Our goal is a crystal with an elastic constant C11 of 315.43 GPa, allowing 5.00 GPa either way. There are 16 crystals of space group P4/mmm that contain oxygen to choose from, and each calculation, done with MACE-MPA-0 in MACE 0.3.16, covers one of them. Here is the mean nearest-neighbour distance of each candidate, taken from earlier calculations.

```
candidate,mean nearest-neighbour distance (Å)
Ba3HfSn2O9,2.264
KSn2BiO6,2.201
Ba2ZrGeO6,2.171
BaSrCuTeO2,2.505
La2Ti2SeO5,2.208
LuScAl2O6,1.971
CaTi2SnO6,2.109
SrCaCd2O4,2.303
LaYAl2O6,2.036
ScAlBi2O6,2.086
Ba2TaAsO6,2.191
Ca2LiGaO4,2.065
Sr3Ti2NbO9,2.138
Nb3SnPb2O9,2.207
Y2ScAlO6,2.049
CaIrSO2,2.224
```

Among crystals of space group P4/mmm that contain oxygen, a larger mean nearest-neighbour distance has mostly gone with a lower elastic constant C11 in earlier results, which tells us where to look.

We start with Ba3HfSn2O9, which gives 262.30 GPa.

This is too low, so a crystal with a smaller mean nearest-neighbour distance is chosen next: Ba2ZrGeO6, with a mean nearest-neighbour distance of 2.171 Å. It gives 252.12 GPa.

So Ba2ZrGeO6 did not behave as the rule of thumb predicts. The mean nearest-neighbour distance does not tell the whole story, but we continue the search. Since the result is too low, Y2ScAlO6 comes next. Its mean nearest-neighbour distance of 2.049 Å is smaller. The calculation gives 315.78 GPa.

That matches the target of 315.43 GPa, so the search ends with this crystal.